## Screening crystals that contain cadmium for a target effective hole mass

Goal: find which of 9 crystals that contain cadmium has an effective hole mass of 0.24 mₑ, within 0.04 mₑ. The effective hole mass is calculated for one candidate at a time with PBEsol in VASP.

Minimum direct gap of each candidate, from earlier calculations:

```
candidate	structure	minimum direct gap (eV)
Mg5Cd3S8	P-42m	2.293
BeCd2S3	P3m1	1.502
ZnCdGe2O6	R3	2.041
MgBeCd2S4	P3m1	1.696
Cd2TeS	P-4m2	0.431
Cd4TeS3	Cm	0.370
Mg2ZnCdTe4	Pm	1.230
Cd5PbTeSe5	Cm	1.192
ZnCd3Te4	P3m1	0.657
```

For crystals that contain cadmium, earlier calculations found a larger effective hole mass mostly where the minimum direct gap is larger. The next candidate is picked on that basis.

The search begins with Mg5Cd3S8, whose effective hole mass is 0.55 mₑ. The value lies above the target. A smaller minimum direct gap is called for, and ZnCdGe2O6, at 2.041 eV, gives 1.85 mₑ. For ZnCdGe2O6 the value moved away from the target, against the rule of thumb. The minimum direct gap alone does not decide, and the search continues. Since the value is too high, Cd4TeS3 is tried next for its smaller minimum direct gap of 0.370 eV. It gives 0.22 mₑ. That matches the target of 0.24 mₑ within the tolerance. Search done after three runs.